Among 10 crystals that contain aluminium, the search is for a crystal with a band gap of 0.66 eV, within 0.10 eV, and the candidates are taken one by one and calculated with revPBE using FLEUR. The crystal structures used in these calculations had previously been relaxed with PBE. The mean atomic mass of each candidate is already known and is listed in the table below.

| candidate | structure | mean atomic mass (u) |
|---|---|---|
| TaAlPb2O6 | P4/mmm | 71.8 |
| YScAl2O6 | R32 | 28.4 |
| AlAgO2 | R-3m | 41.7 |
| Al5GaAs6 | P3m1 | 54.5 |
| AlGaPN | P3m1 | 35.4 |
| Al2O3 | C2/m | 20.4 |
| AlInO3 | R3c | 38.0 |
| Sr2TaAlO6 | Fm-3m | 47.9 |
| AlAuO2 | R-3m | 64.0 |
| AlCuO2 | R-3m | 30.6 |

Among crystals that contain aluminium, a higher mean atomic mass has mostly gone together with a smaller band gap in earlier results, which provides a guide for the search.

1. The search begins with AlCuO2, whose band gap comes out as 1.79 eV.
2. Because the value exceeds the target, AlInO3 is tried next, since its mean atomic mass of 38.0 u is higher. It returns 2.35 eV.
3. Against the rule of thumb, AlInO3 takes the value further from the target, so the mean atomic mass evidently does not decide the outcome on its own. The search goes on from here. With the value too high, the next choice is AlAuO2, which has a higher mean atomic mass of 64.0 u and gives 0.60 eV.

This is accordingly the crystal that the search set out to find.